# Lattice parameter a of GeSn (zinc blende) as a function of share of Sn replaced by In

The task is to find the share of Sn replaced by In at which the lattice parameter a of GeSn (zinc blende) reaches 6.093 Å, within 0.001 Å. GFN1-xTB calculations in tblite 0.8.0 provide the answer. We can run calculations only at 0, 6.25, 12.5 and 25 %.

At 25 %, the first run yields 6.072 Å. The search opens at the extreme end of the range, and the result there is too low. That leaves settings on one side only. We run 12.5 % next and obtain 6.074 Å. The last step goes the right way but not far enough, so the next run moves on to 6.25 %. It gives 6.079 Å. We need to go further in the same direction and run 0 %, which returns 6.093 Å. That result meets the tolerance, and the search ends after four runs.

The table below gives the full sequence of runs, in the order in which we made them.

```
share replaced (%),a (Å)
25,6.072
12.5,6.074
6.25,6.079
0,6.093
```